## Searching crystals of four elements for a target Young's modulus

The aim is to find, among 11 crystals of four elements, one with a Young's modulus of 168.1 GPa, within a tolerance of 10.0 GPa. The calculations use PET-OMat-S in UPET and are done one candidate at a time. The mean nearest-neighbour distance of each candidate is known from earlier calculations and is listed below.

| candidate | mean nearest-neighbour distance (Å) |
|---|---|
| HfTiPb2N4 (Pmc2_1) | 2.074 |
| Al2Ga2PN3 (Fmm2) | 1.991 |
| YScAl3N5 (Cm) | 2.074 |
| LiTlCuAu (F-43m) | 2.797 |
| NbAlCoNi (Pmmm) | 2.574 |
| V4WCN4 (P3m1) | 2.087 |
| Ni2BiAsP2 (P2_1) | 2.341 |
| MgZnCd2Te4 (Pmm2) | 2.763 |
| Ti2TaVSi4 (Pmm2) | 2.565 |
| CoPdPtRu (Pmmm) | 2.681 |
| Ba2MnMoO6 (Fm-3m) | 2.166 |

We rely on a trend seen in earlier results for crystals of four elements. Those with a larger mean nearest-neighbour distance mostly have a lower Young's modulus. Starting with Ti2TaVSi4, we obtain 108.9 GPa. Too low. Moving to a smaller mean nearest-neighbour distance, the search takes Ni2BiAsP2, at 2.341 Å, which returns 120.5 GPa. Since the value falls short of the target, V4WCN4 was taken next because of its smaller mean nearest-neighbour distance of 2.087 Å. The result is 540.3 GPa. The result lies above the target, so the search moves to a larger mean nearest-neighbour distance. Ba2MnMoO6, at 2.166 Å, gives 154.5 GPa. No candidate was found. Going by the results collected and the rule used to choose candidates, a crystal that meets the target would have a mean nearest-neighbour distance between 2.087 Å and 2.166 Å. None of the candidates still untried falls there. The best result, 154.5 GPa, belongs to Ba2MnMoO6.